Here we have 14 crystals of space group Pm-3m. We want one whose effective hole mass is 0.40 mₑ, give or take 0.05 mₑ. The runs use PBE in GPAW, one candidate at a time. The table shows the band gap for each candidate. These values come from earlier calculations.

```
candidate	band gap (eV)
K4I3Cl	4.1
Na4BrF3	5.0
Na3IO	2.0
Ag4I3Cl	0.4
Na3AgO	0.3
Na4Br3Cl	4.3
Ca3NF3	2.2
Ba4TeSe3	1.8
Rb4Br3Cl	4.3
Li8SeS3	3.1
Li4Br3Cl	5.2
BaSr3S4	2.4
Ba3SrO4	2.2
Ba4Se3S	2.0
```

Earlier results for crystals of space group Pm-3m show a pattern. Those with a larger band gap mostly have a larger effective hole mass. We use this to choose the next candidate.

First we calculate BaSr3S4. Its effective hole mass is 0.55 mₑ. The result is too high. A crystal with a smaller band gap should help. We choose Ba4TeSe3, at 1.8 eV, and get 0.43 mₑ. This is the crystal we want. It took two runs to find it.